Locating a crystal with a specified band gap among crystals of two elements

Calculations with rVV10 in the unnamed code were made, one candidate at a time, to find which of 9 crystals of two elements reached a band gap of 1.0 eV, within 0.1 eV. The search made use of the mean atomic mass, known for every candidate, as listed in the following table.

```
candidate  structure  mean atomic mass (u)
MoS2        P6_3/mmc                    53
ZrS2          P6_3mc                    52
HfS2       CdI2 type                    81
CO2             R-3c                    15
TaS2             R3m                    82
Ti3Te4          R-3m                    93
PtS2          P6_3mc                    86
Sn3Te4          R-3m                   124
FeCo       CsCl type                    57
```

Among crystals of two elements, earlier results had shown that a higher mean atomic mass was mostly accompanied by a smaller band gap. I used this to choose the next candidate. The search began with FeCo, which gave 0.0 eV. This was too low, so a crystal with a lower mean atomic mass was tried next: ZrS2, with a mean atomic mass of 52 u. It gave 0.9 eV. This crystal met the target within the tolerance, which concluded the search after two runs.